# Screening sheets that contain platinum for a target band gap

The goal is a crystal with a band gap of 1.47 eV, within 0.06 eV, from a pool of 10 sheets that contain platinum. Calculations with rev-vdW-DF2, run in VASP 6.6.1, check the candidates one by one. The table shows the mean nearest-neighbour distance for every candidate, taken from earlier calculations.

| candidate | form | mean nearest-neighbour distance (Å) |
|---|---|---|
| PtS2 | 4 layers | 2.4004 |
| TaPtTe5 | single layer | 2.7398 |
| Pt3Te3Se2S | single layer | 2.5960 |
| PtSn2Se5S | single layer | 2.5782 |
| ZrPtTe2S2 | single layer | 2.5483 |
| MnPtS4 | single layer | 2.3508 |
| HfPtSe2S2 | 2 layers | 2.4830 |
| PtO2 | 2 layers | 2.0461 |
| Pt3Se4S2 | 2 layers | 2.4549 |
| Pt2SnSe4S2 | single layer | 2.4783 |

Within sheets that contain platinum, earlier results link a larger mean nearest-neighbour distance to a smaller band gap in most cases. That link steers the choice.

1. We begin with Pt3Se4S2. Its band gap comes out as 0.47 eV.
2. The value falls short, which calls for a smaller mean nearest-neighbour distance. Next comes PtO2, with 2.0461 Å, and it yields 1.45 eV.

The value lies within the tolerance, which makes this crystal the answer to the search.